# Which of the crystals of space group I4mm has the density of states near the Fermi level we need

Goal: find, among 10 crystals of space group I4mm, a crystal whose density of states near the Fermi level is 0.46 states/eV per atom give or take 0.01 states/eV per atom. Method: revPBE, code: SIESTA 5.4.2, one crystal per run. From earlier calculations we already know the mean nearest-neighbour distance of every candidate. Here they are:

| candidate | mean nearest-neighbour distance (Å) |
|---|---|
| TaNbSe5 | 2.470 |
| LaNiPtSi2 | 2.552 |
| LuNiPtSi2 | 2.483 |
| VWO5 | 1.840 |
| VMoO5 | 1.830 |
| SrZnOsO4 | 2.025 |
| TaNbS5 | 2.336 |
| NbMoO5 | 1.890 |
| SrTaZnO4 | 2.046 |
| CoPdPt2Si2Ge2 | 2.465 |

To pick candidates we lean on earlier results for crystals of space group I4mm: those with a larger mean nearest-neighbour distance mostly have a higher density of states near the Fermi level.

1. Our first calculation is for NbMoO5: 0.29 states/eV per atom.
2. Too low. The next candidate is CoPdPt2Si2Ge2, with a larger mean nearest-neighbour distance of 2.465 Å, and it gives 0.23 states/eV per atom.
3. The result for CoPdPt2Si2Ge2 moved away from the target, against the rule of thumb, so the mean nearest-neighbour distance is not all that counts. We carry on with the search. To bring the value up we choose a larger mean nearest-neighbour distance: LaNiPtSi2 has 2.552 Å and gives 0.46 states/eV per atom.

This is close enough to the target of 0.46 states/eV per atom, and the search ends with this crystal after three runs.